### Adjusting the volume per atom of HfPbSO2 (P4/mmm) by varying the pressure

A search was made for the pressure at which the volume per atom of HfPbSO2 (P4/mmm) equals 15.71 Å³ to within 0.07 Å³, using PET-OMAD-S as implemented in UPET. Only the settings 0, 3, 6 and 12 GPa can be examined, as the runs are restricted to these values.

The first calculation, at 0 GPa, gives 17.02 Å³. It is known that pressure lowers the volume per atom. As the result so far was too high, the search continued with 6 GPa, yielding 16.27 Å³. A linear estimate based on the two most recent runs places the target near 10.5 GPa, so the next calculation is made at 12 GPa, the closest available setting. It yields 15.68 Å³. That result falls within the tolerance, which brought the search to an end.

A summary of every run described above, listed in chronological order, is provided in the table below.

```
pressure (GPa)  volume per atom (Å³)
0                              17.02
6                              16.27
12                             15.68
```